How I found the biaxial strain in its plane for a chosen band gap in GaSe (single layer)

At what biaxial strain in its plane does GaSe (single layer) reach a band gap of 2.15 eV, within 0.05 eV? I worked it out with HSE06 calculations in VASP 6.6.1. The crystal structures come from a prior PBEsol relaxation. My runs are limited to 0, +1, +2 and +4 %, with nothing in between.

First I tried 0 %. That gives 3.09 eV. With the first run placed at one end of the range of settings and its result too high, all remaining candidates lie on a single side. Among them, +1 % comes next, and it gives 2.84 eV.

Linearly, the last two runs point to about +3.8 %. I used +4 %, the nearest available setting, which comes out at 2.12 eV. That falls inside the tolerance, and the search took three runs in total.